This entry determines the biaxial strain in the (100) plane at which the in-plane stress of HfWO5 (Pm) reaches 6.0 GPa, within 0.6 GPa, using PBEsol calculations in VASP. The data cover the settings -3, -1.5, +1.5 and +3 % and no others.

At +1.5 %, the starting point, the result is 3.2 GPa.
Given that more stretching needs more tensile stress, and that the present result is too low, the search continues with +3 %. The value there is 5.9 GPa.
That result meets the target of 6.0 GPa within the tolerance, so no further runs are needed.